Screening crystals that contain magnesium for a target band gap

The target was a band gap of 2.743 eV, within 0.100 eV, and the candidates were 15 crystals that contain magnesium. I calculated them one at a time with TASK in GPAW. I used structures that had been relaxed beforehand with r2SCAN. The table below gives the known mean atomic mass of each candidate.

```
candidate            mean atomic mass (u)
Ca2Mg4Bi3P (P3m1)                      84
Mg4ZnSe2S3 (Imm2)                      42
Ca2MgWO6 (Fm-3m)                       38
MgSe (rock salt)                       52
MgAg2SnSe4 (I-42m)                     84
MgGeN2 (R-3m)                          31
Mg3Zn2Cd5Se4S6 (P1)                    64
MgHfCdGeO6 (R3)                        48
MgSiP2 (I-42d)                         29
MgHgPb2As4 (I-4)                      117
Mg3ZnSi2O8 (R-3m)                      23
RbMgSb (P4/nmm)                        77
Mg3ZnSeS3 (Pmm2)                       39
CaMgSe2 (C2/m)                         56
KMgSb (P4/nmm)                         62
```

For crystals that contain magnesium, a higher mean atomic mass had mostly gone with a smaller band gap in earlier results. I chose candidates with that in mind.

The first candidate was MgSe, and its band gap came out as 4.121 eV.

That was too high, so I took a crystal with a higher mean atomic mass next: RbMgSb, with a mean atomic mass of 77 u. It gave 2.694 eV.

With this crystal inside the tolerance, the search was complete after two runs.